The mean nearest-neighbour distance of GaInN2 (P3m1) depends on the strain along [11-20] under uniaxial stress. The setting at which it reaches 2.009 Å, within 0.001 Å, is located here by calculations with PBE+D3 in SIESTA. Only the settings -3, -2, -1 and 0 % are accessible to calculation.

The first run, at -1 %, gives 2.016 Å.

The next run uses -3 % and gives 2.009 Å. This setting was chosen because the value so far was too high, and stretching a crystal usually moves its atoms apart. The result is thus close enough to the target, and the search is complete after two runs.